AlNi3 (Cu3Au type): the biaxial strain in the (001) plane required for a given strain normal to the plane

For AlNi3 (Cu3Au type), the biaxial strain in the (001) plane was sought at which the strain normal to the plane equals 2.360 %, within 0.300 %. The answer was obtained from PET-OMat-S calculations in UPET. Only -2, -1, +1 and +2 % are available as settings for these runs.

The first run, at +2 %, gave −2.595 %.

Because the result so far was too low and a crystal that is stretched in a plane usually gets thinner across it, +1 % was chosen next. It gave −1.290 %.

A straight line through the last two runs reaches the target at about −1.8 %. The nearest available setting, −2 %, was run next and gave 2.501 %.

The target of 2.360 % is met within the tolerance, so no further runs were needed.

A complete list of the runs is given below, in chronological order.

| strain (%) | normal strain (%) |
|---|---|
| 2 | −2.595 |
| 1 | −1.290 |
| −2 | 2.501 |